Finding the pressure that gives NiSi2 (fluorite) a chosen volume per atom

The volume per atom of NiSi2 (fluorite) is to be brought to 12.33 Å³, within 0.05 Å³, by a suitable choice of pressure. The calculations use PET-MAD-S 1.6 in UPET. For this question the available settings are 0, 4, 8, 12 and 16 GPa. No other values can be computed.

At 0 GPa, the first run yields 12.90 Å³.

It is known that pressure lowers the volume per atom. As the value obtained so far is too high, the search moves to 8 GPa, and the result there is 12.36 Å³.

This is within the tolerance of the target, so the search ends after two runs.